Choosing the pressure to tune the volume per atom of TiSi2GeO8 (P3m1)

We searched for the pressure that brings the volume per atom of TiSi2GeO8 (P3m1) to 17.73 Å³ within 0.10 Å³, using PBEsol in Quantum ESPRESSO. No setting other than 0, 5, 10, 15 and 20 GPa can be run.

The first run, at 0 GPa, gives 19.64 Å³.

5 GPa is run next, because the value is too high and pressure lowers the volume per atom. It gives 18.90 Å³.

A linear estimate from the last two runs puts the target at about 12.9 GPa, so we run the closest setting, 15 GPa, and get 17.74 Å³.

This lies close enough to the target of 17.73 Å³, and the search is complete after three runs.